This memo describes a search among 11 crystals of space group Cm for one with a minimum direct gap of 1.35 eV, within 0.03 eV. Candidates are calculated one by one with r2SCAN+rVV10 in VASP 6.6.1. The calculations were performed on structures that had been relaxed beforehand with PBE+D3(BJ).

The mean atomic masses of the candidates are known beforehand and are tabulated below.

| candidate | mean atomic mass (u) |
|---|---|
| ZnSn5O6 | 62.91 |
| Bi3SbTe6 | 151.43 |
| Bi4Te3S3 | 131.49 |
| Ga2TeSe | 86.50 |
| In6Se5S | 92.99 |
| Hf2Se3S | 104.33 |
| WMoSeS3 | 75.82 |
| MoTeS | 85.20 |
| SnSeS | 76.58 |
| Al6Se5S | 49.07 |
| YBi2SbS6 | 82.10 |

Earlier results for crystals of space group Cm show that those with a higher mean atomic mass mostly have a smaller minimum direct gap. This guides the choice of the next candidate.

The initial candidate is ZnSn5O6, which gives 1.43 eV.

The result lies above the target, so WMoSeS3 is taken next because of its higher mean atomic mass of 75.82 u. It gives 1.44 eV.

The calculation for WMoSeS3 runs against the rule of thumb, moving the result away from the target. Other influences besides the mean atomic mass must be present. The search continues. Since the result exceeds the target, the next candidate should have a higher mean atomic mass. This is YBi2SbS6 (82.10 u), which gives 1.35 eV.

The search is therefore complete, with this crystal as the result after three runs.